Goal: a density of 9.046 g/cm³ (tolerance 0.004 g/cm³) for TaMoAs3 (C2/m), by adjusting the strain along [100] under uniaxial stress. Method: PET-MAD-S 1.6 in UPET. In this setup, runs are possible only at -1, -0.5, 0, +0.5 and +1 %.

I began with a run at 0 %, which gave 9.005 g/cm³.

So far the result is too low. It is known that stretching a crystal usually lowers its density. On that basis I continued with −0.5 %, which gave 9.026 g/cm³.

A straight line through the last two runs reaches the target at about −0.98 %. The nearest available setting is −1 %, which gave 9.047 g/cm³.

The result lies within the tolerance of the target, so no further runs are needed.